At which biaxial strain in the (100) plane does the volume per atom of Fe2CoNi5 (Pmmm) come to 11.02 Å³, within 0.02 Å³? This is answered with calculations using MEAM in LAMMPS 22 Jul 2025. The choice is limited to -2.4, -1.6, -0.8 and 0 %, because runs were possible only at these settings.

The search begins at -1.6 %, and the result there is 11.07 Å³. Up to this point the value was too high. It is known that stretching a crystal usually gives it more volume, so the search moved to -2.4 % and obtained 10.98 Å³. The search ended without a match. Between the adjacent settings -2.4 % and -1.6 % the result passes 11.02 Å³, but neither setting is within the tolerance. The best is -2.4 %, with 10.98 Å³, and a straight line between the two points reaches the target at about -2.04 %.